The aim is to find the pressure that brings the lattice parameter a of TaNbCo6 (P4/mmm) to 3.631 Å, within a tolerance of 0.003 Å. The calculations are carried out with PBE in SIESTA 5.4.2. Calculations could be carried out only at the following settings: 0, 4, 8, 12 and 16 GPa.

At 8 GPa, the result was 3.595 Å. It is known that pressure usually shortens the lattice parameters. As the present value is too low, the search moved to 0 GPa, which gave 3.630 Å. The result agrees with the target of 3.631 Å within the tolerance, so no further runs are needed. The search took two runs.